Among 11 crystals that contain aluminium, we look for a Young's modulus of 134.0 GPa within 8.0 GPa, computing each candidate with SevenNet-l3i5 in SevenNet.

Earlier calculations give the mean nearest-neighbour distance for every candidate, as the following table shows.

| candidate | mean nearest-neighbour distance (Å) |
|---|---|
| Ti2Al9NiPt3 (R3) | 2.547 |
| Al3GaTeSeS2 (P1) | 2.381 |
| TiAl4W (Amm2) | 2.663 |
| AlFe3C (Pm-3m) | 2.033 |
| Al2Cl5F (I4/mmm) | 2.176 |
| TaAlO4 (Pnc2) | 1.909 |
| ScZr3HfAlN2 (P3m1) | 2.464 |
| Al10GaInN12 (C2/m) | 2.002 |
| Al5CuRu (P-6m2) | 2.631 |
| Ga3AlN4 (Pm) | 1.934 |
| AlWMo3S8 (R3m) | 2.329 |

Among crystals that contain aluminium, a larger mean nearest-neighbour distance has mostly gone together with a lower Young's modulus in earlier results, and the search makes use of this. The first candidate is Al5CuRu, and its Young's modulus comes out as 88.9 GPa. Since the result is too low, we go to a smaller mean nearest-neighbour distance: ScZr3HfAlN2, at 2.464 Å, gives 132.3 GPa. With its value inside the tolerance around the target of 134.0 GPa, this crystal completes the search after two runs.